## A search of crystals of space group P4/nmm that contain silver for a specified density of states near the Fermi level

Among 10 crystals of space group P4/nmm that contain silver, one is sought whose density of states near the Fermi level equals 0.53 states/eV per atom within 0.02 states/eV per atom. The candidates are calculated one after the other with r2SCAN in the unnamed plane-wave code. The mean atomic mass is known for every candidate and is given in the following table.

| candidate | mean atomic mass (u) |
|---|---|
| AgPt | 151 |
| HfAg | 143 |
| Cu2Ag | 78 |
| Cu2Ag3 | 90 |
| AgMo | 102 |
| AlAg | 67 |
| ZrAg | 100 |
| AlAgSi | 54 |
| NiAg2Sn | 98 |
| InAgSe2 | 95 |

The choice is guided by earlier results for crystals of space group P4/nmm that contain silver: where the mean atomic mass is higher, the density of states near the Fermi level is mostly higher as well. The search begins with Cu2Ag3. Its density of states near the Fermi level is calculated to be 0.27 states/eV per atom. The result lies below the target. The next choice is therefore HfAg, whose mean atomic mass of 143 u is higher. Its result is 0.52 states/eV per atom. This lies within the tolerance, and the crystal is accordingly the one sought.